# Locating a prescribed electron affinity within films that contain lead

Target: an electron affinity of 4.4 eV, within 0.1 eV. Candidates: 13 films that contain lead. Method: r2SCAN in the unnamed plane-wave code, one candidate per run. Structural relaxation was done in advance, with PBE.

Earlier calculations give the band gap of each candidate:

| candidate | crystal structure | film | band gap (eV) |
|---|---|---|---|
| SnPb4S5(100) | I4/mmm | 8.5 Å | 1.4 |
| BaAu2PbO4(010) | C2/m | 7.6 Å | 0.3 |
| SiGe2Pb(010) | Cm | 4.2 Å | 0.5 |
| Sn4PbTe2S3(11-20) | R3m | 8.6 Å | 1.1 |
| Pb4SeS3(11-20) | R-3m | 10.7 Å | 0.4 |
| Sn4PbTe4Se(110) | I4mm | 6.4 Å | 0.7 |
| GePb3C2(11-20) | P3m1 | 4.0 Å | 0.6 |
| CdPbTe2(10-10) | R-3m | 6.5 Å | 0.9 |
| Pb3Se2S(001) | Immm | 19.6 Å | 0.6 |
| Pb6Te2SeS3(100) | C2/m | 19.8 Å | 0.8 |
| YTaPb2O6(010) | Amm2 | 12.4 Å | 2.9 |
| CdPbSeS(11-20) | R3m | 6.3 Å | 2.0 |
| Pb4TeSeS2(11-20) | R3m | 8.8 Å | 1.5 |

For films that contain lead, earlier results link a larger band gap to a smaller electron affinity in most cases. Candidates are chosen with this in mind. First, CdPbSeS(11-20) is calculated. Result: 3.6 eV. The value is too low. The candidate Pb6Te2SeS3(100) has a smaller band gap, 0.8 eV, and its result is 4.0 eV. Below target, so the next candidate is BaAu2PbO4(010), with a smaller band gap of 0.3 eV. It gives 4.7 eV. By a linear estimate, the target corresponds to a band gap of about 0.5 eV. Among the remaining crystals, SiGe2Pb(010) at 0.5 eV is closest. It gives 4.3 eV. With this result inside the tolerance, the crystal is identified and the search is complete after four runs.